PBE calculations in SIESTA 5.4.2, done one candidate at a time, are used to find which of 9 crystals that contain indium has a minimum optical phonon frequency within 3.0 cm⁻¹ of 48.8 cm⁻¹.

The bulk modulus of each candidate is known from earlier calculations and is listed in the table below.

| candidate | structure | bulk modulus (GPa) |
|---|---|---|
| In2AsP | P-4m2 | 51 |
| In3CoCu | P3m1 | 86 |
| Sc2InN3 | Immm | 179 |
| In2BSb2As | P3m1 | 49 |
| GaIn2Sb3 | Cc | 39 |
| AlIn2As3 | I-4m2 | 54 |
| AlGaInSb3 | P3m1 | 43 |
| Y2InN3 | Immm | 154 |
| In4As3P | I-42m | 49 |

Among crystals that contain indium, a higher bulk modulus has mostly gone with a higher minimum optical phonon frequency in earlier results. This guides which candidate to try next.

Starting with GaIn2Sb3, we obtain 32.6 cm⁻¹. The result lies below the target, so we pick AlIn2As3, whose bulk modulus of 54 GPa is higher. Its result is 50.7 cm⁻¹. This crystal meets the target within the tolerance, and no further candidates need to be checked.